### Determination of the biaxial strain in the (0001) plane at which GaSe (R3m) attains a target mean nearest-neighbour distance

The aim is to find the biaxial strain in the (0001) plane at which the mean nearest-neighbour distance of GaSe (R3m) equals 2.434 Å to within 0.001 Å. Calculations were performed with LDA in GPAW 26.7.0. Within this data set, the setting takes the values -1.2, 0, +1.2 and +2.4 % only.

Starting at 0 %, the calculation gives 2.430 Å. It is known that stretching a crystal usually moves its atoms apart. As the value so far is too low, the next run used +1.2 % and yielded 2.437 Å. The target of 2.434 Å lies between the results for the neighbouring settings 0 % and +1.2 %, but neither is within the tolerance. The closest is +1.2 %, with 2.437 Å. Linear interpolation between the two results reaches the target at about +0.7 %.